To find a crystal among 13 crystals of four elements whose maximum zone-centre phonon frequency without LO shift is 405 cm⁻¹, within 20 cm⁻¹, we run PBEsol calculations in SIESTA for one candidate at a time. The following table gives the bulk modulus of the candidates, as found in earlier calculations.

| candidate | structure | bulk modulus (GPa) |
|---|---|---|
| CaLi4CdSi2 | R-3m | 44.2 |
| Ba2TaAlO6 | P4/mmm | 171.2 |
| ScTaSi2O8 | I-4m2 | 235.2 |
| Al3CuAs2Te2 | P-4m2 | 64.3 |
| AlGaSbAs | P3m1 | 60.7 |
| SrCaNCl | R3m | 58.0 |
| MgPbSeS | R3m | 61.8 |
| TiInFeCo | F-43m | 197.2 |
| MgCdHgSe3 | P3m1 | 50.9 |
| Bi4PBrO4 | C2/m | 68.1 |
| MgCd3Se2S2 | Cmm2 | 54.7 |
| Sc2AlGaO6 | R3 | 185.2 |
| BaSrTa2O6 | Fm-3m | 199.8 |

Earlier results help here. Among crystals of four elements, those whose bulk modulus is higher mostly have a maximum zone-centre phonon frequency without LO shift that is higher, and this guides the choice. The search opens with Sc2AlGaO6, whose maximum zone-centre phonon frequency without LO shift is 664 cm⁻¹. This is too high, so we turn to a crystal with a lower bulk modulus: Bi4PBrO4, with 68.1 GPa. It gives 481 cm⁻¹. Being above the target, this points to a lower bulk modulus, so we try CaLi4CdSi2 at 44.2 GPa. It yields 404 cm⁻¹. This is the crystal that was sought, so the search ends here.